## The biaxial strain in the (0001) plane at which CaCd2As2 (P-3m1) reaches the wanted minimum optical phonon frequency

We looked for the biaxial strain in the (0001) plane that brings the minimum optical phonon frequency of CaCd2As2 (P-3m1) to 68.3 cm⁻¹, with a tolerance of 0.9 cm⁻¹, using WC in SIESTA. Only the settings -1.5, 0, +1.5 and +3 % were possible for the runs.

At 0 %, the result is 65.7 cm⁻¹. The result is too low. With only one point the direction is unclear, so we checked +3 % as well: 62.2 cm⁻¹. The linear estimate from the last two runs is about −2.2 %. We used −1.5 %, the nearest available setting, which gives 70.2 cm⁻¹. We could not find a setting that hits 68.3 cm⁻¹ within the tolerance. It sits between the results of the neighbouring settings −1.5 % and 0 %. Of these, −1.5 % comes closest with 70.2 cm⁻¹. Drawing a straight line between them suggests the target would be reached at about −0.9 %.